# Which of the crystals of space group Cmmm has the wanted Fermi velocity

We're looking among 10 crystals of space group Cmmm for one with a Fermi velocity of 4.00 ×10⁵ m/s, give or take 0.10 ×10⁵ m/s. Each candidate is calculated with PBEsol in FLEUR, one after the other. Before these calculations, the crystal structures had already been relaxed with PBE. The mean atomic mass of every candidate is known in advance, so here it is.

```
candidate  mean atomic mass (u)
TaCr                        116
TiNbSi2                      49
TaMo                        138
TaAg                        144
TaW                         182
TaV                         116
Ni3Pd                        71
TaMn                        118
TaRe                        184
ReW                         185
```

We can lean on what is known for crystals of space group Cmmm. There, those with a higher mean atomic mass have mostly shown a higher Fermi velocity, and this guides the choice.

The first candidate is TaV, which gives 3.87 ×10⁵ m/s. We're under the target, so the next candidate should have a higher mean atomic mass. TaMn has 118 u, and it comes out at 3.95 ×10⁵ m/s. That meets the target of 4.00 ×10⁵ m/s within the tolerance, so this crystal is the answer. The search took two runs.